**Finding the strain along [0001] under uniaxial stress that gives CdS (wurtzite) a desired mean nearest-neighbour distance**

Suppose we need the mean nearest-neighbour distance of CdS (wurtzite) to be 2.5687 Å, within 0.0005 Å. Calculations with PET-OMat-S in UPET 0.3.1 tell us which strain along [0001] under uniaxial stress achieves this. Calculations are available only at the following settings: -2, -1, 0, +1 and +2 %.

We begin at 0 % and obtain 2.5704 Å.

The value so far is too high. Since stretching a crystal usually moves its atoms apart, the next setting to try is −1 %, which gives 2.5684 Å.

That is close enough to the target of 2.5687 Å, and the search stops.

For reference, an interpolation between the runs gives about −0.85 % for exactly 2.5687 Å.